Finding the share of Ru replaced by Ni at which AlRu (CsCl type) attains a chosen mean nearest-neighbour distance

At what share of Ru replaced by Ni does AlRu (CsCl type) reach a mean nearest-neighbour distance of 2.59 Å, within 0.01 Å? I addressed this with a series of PBE calculations in VASP. Calculations can be carried out only at the following settings: 0, 33.3, 66.7 and 100 %.

I began at 100 % and obtained 2.50 Å. My first run, at an end of the range of settings, fell short of the target. With every remaining setting on one side of it, I continued with 66.7 % and obtained 2.53 Å.

A linear estimate from the last two runs places the target near 0 %. I therefore ran at 0 %, the closest setting available, and obtained 2.60 Å. With this value inside the tolerance, I stopped the search after three runs in total.